Search over pressure for a chosen mean nearest-neighbour distance of BaPbSO2 (P4/mmm)

Using PBE in GPAW 26.7.0, I searched for the pressure at which BaPbSO2 (P4/mmm) has a mean nearest-neighbour distance of 2.43 Å, to within 0.01 Å. The available runs cover 0, 1.5, 3 and 4.5 GPa and nothing in between.

The run at 0 GPa comes out at 2.48 Å.

At this point the value was too high, and it is known that pressure usually brings the atoms closer together. Following that, I tried 3 GPa, which gave 2.45 Å.

The linear estimate from the last two points is 5.0 GPa. I take 4.5 GPa as the nearest available setting. It gives 2.43 Å.

This lies close enough to the target of 2.43 Å, and I stopped after three runs.